## Tuning the volume per atom of TaNbV2O10 (P4) by strain along [001] under uniaxial stress

At which strain along [001] under uniaxial stress does the volume per atom of TaNbV2O10 (P4) reach 14.19 Å³, within 0.01 Å³? We answer this with calculations using SevenNet-0 in SevenNet. Runs can be done at 0, +0.8, +1.6 and +2.4 %, and at no other setting.

We start at 0 %. The result is 14.00 Å³. The next run uses +1.6 % and gives 14.12 Å³. This choice follows from two facts: the value so far is too low, and stretching a crystal usually gives it more volume. The linear estimate from the last two runs is about +2.53 %. At +2.4 %, the nearest available setting, the result is 14.19 Å³. This lies within the tolerance around the target, and the search is complete after three runs.